Calculations with PBEsol in SIESTA 5.4.2 determine at which share of Al replaced by In the band gap of AlGaO3 (R-3) comes to 1.3 eV within 0.1 eV. A preceding relaxation with PBE provides the crystal structures used here. The available settings are limited to 0, 25, 50, 75 and 100 %.

Our starting point is 25 %, with a result of 2.9 eV. The result lies above the target, so we probe 50 % to see which way the value moves. This run gives 2.3 eV.

The last two runs define a straight line that meets the target at about 92 %. We therefore calculate at 100 %, the nearest option, which gives 1.3 eV. The search therefore ends after three runs, since the result falls within the tolerance.

The table that follows gives each run described above, in chronological order.

```
share replaced (%)  band gap (eV)
25                            2.9
50                            2.3
100                           1.3
```